Selection of single layers by in-plane Young's modulus

Calculations with PBE in VASP are used to search 11 single layers for an in-plane Young's modulus of 39.85 N/m, within 3.00 N/m. One candidate is calculated at a time. Values of the mean nearest-neighbour distance from earlier calculations are available for all candidates and are tabulated below.

| candidate | mean nearest-neighbour distance (Å) |
|---|---|
| MoTeS | 2.53 |
| CdI2 | 3.04 |
| FeCl2 | 2.47 |
| CdF2 | 2.29 |
| ZnCdF4 | 2.12 |
| WMoSe4 | 2.56 |
| ZnCl2 | 2.49 |
| CdCl2 | 2.68 |
| CdBr2 | 2.82 |
| InBiPCl | 2.78 |
| BiSbI6 | 3.07 |

Within single layers, earlier results show a lower in-plane Young's modulus for most of those with a larger mean nearest-neighbour distance. This serves as a guide in choosing among the candidates.

Starting with ZnCl2, the calculation yields an in-plane Young's modulus of 30.42 N/m. With the result too low, a candidate with a smaller mean nearest-neighbour distance is selected, namely FeCl2 at 2.47 Å. It yields 35.30 N/m. Since the result falls short of the target, the next candidate should have a smaller mean nearest-neighbour distance. This is CdF2 (2.29 Å), which gives 37.63 N/m. This crystal meets the target of 39.85 N/m within the tolerance and is the one sought.